The biaxial strain in the (0001) plane is varied for SiC (P3m1). The aim is an in-plane stress of -7.02 GPa, with a tolerance of 1.00 GPa. VASP 6.6.1 computes each run with PBE. The search is limited to the settings -2.4, -1.2, +1.2 and +2.4 %.

We start at +2.4 %. The result is 12.55 GPa. The value so far is too high. We know that more stretching needs more tensile stress. The next setting is therefore -1.2 %. It gives -7.33 GPa. This is within the tolerance. The search ends. Between the runs, the value would be exactly -7.02 GPa near -1.14 %.